Finding the biaxial strain in the (001) plane that gives Ga2In2SbAs3 (Pm) a chosen volume per atom

Which biaxial strain in the (001) plane gives Ga2In2SbAs3 (Pm) a volume per atom of 28.42 Å³, within 0.06 Å³? Runs with PBEsol in SIESTA 5.4.2 settle it. Runs are possible only at the following settings: 0, +1, +2 and +3 %.

At +1 % the result is 27.65 Å³.
+2 % comes next, because stretching a crystal usually gives it more volume and the value so far is too low. It gives 28.05 Å³.
A linear estimate from the last two runs puts the target near +2.9 %. The closest setting, +3 %, gives 28.44 Å³.
That result is close enough to 28.42 Å³. The search stops after three runs.